To locate the share of Te replaced by Se giving an ionisation energy of 4.987 eV (within 0.020 eV) for WMoTe4 (single layer), a series of HSE06@PBE calculations was run in GPAW 26.7.0. Structural relaxation had been carried out beforehand with PBEsol, and those structures were used without change. The grid of settings comprised 0, 50, 75 and 100 % only.

At 0 %, the initial calculation yielded 4.848 eV. The starting run was made at the end of the available range, and its value was too low. Only settings on one side were left, and 75 % was tried next. It gave 5.118 eV.

According to a linear estimate based on the last two runs, the target lay at about 39 %. The next run was therefore made at 50 %, giving 4.982 eV. This agreed with the target of 4.987 eV within the tolerance, and no more runs were needed after three runs.

The following table summarizes every run carried out for this section, in chronological order.

| share replaced (%) | ionisation energy (eV) |
|---|---|
| 0 | 4.848 |
| 75 | 5.118 |
| 50 | 4.982 |